Among 8 crystals of space group P4/nmm that contain oxygen, one is sought whose band gap lies within 0.05 eV of 1.05 eV. The band gap is obtained candidate by candidate from rVV10 calculations in VASP 6.6.1.

For each candidate, the formation energy has already been calculated. The values are as follows.

| candidate | formation energy (eV/atom) |
|---|---|
| CuGeO2 | -0.9018 |
| CuSnO2 | -1.0092 |
| ZnSnO2 | -1.3293 |
| MgGeO2 | -1.8859 |
| MgZnSn2O4 | -1.6645 |
| ZnGeSn2O4 | -1.3262 |
| ZnGeO2 | -1.2006 |
| ZnHgSn2O4 | -1.0469 |

Among crystals of space group P4/nmm that contain oxygen, a higher formation energy has mostly gone with a smaller band gap in earlier results, and the choice is guided by this. The search begins with ZnHgSn2O4, which gives 0.00 eV. The value lies below the target, so MgZnSn2O4, whose formation energy of -1.6645 eV/atom is lower, is calculated next, giving 1.37 eV. With the result above the target, ZnSnO2 follows, having a formation energy of -1.3293 eV/atom, which is higher. Its result is 1.28 eV. The result exceeds the target. The next candidate is therefore ZnGeO2, whose formation energy is higher at -1.2006 eV/atom, and it yields 1.17 eV. Outcome: no match found. The results gathered, taken together with the rule that steered the search, place the formation energy of the wanted crystal between -1.2006 eV/atom and -1.0469 eV/atom. No remaining candidate has a formation energy in that interval. Closest result: ZnGeO2, with 1.17 eV.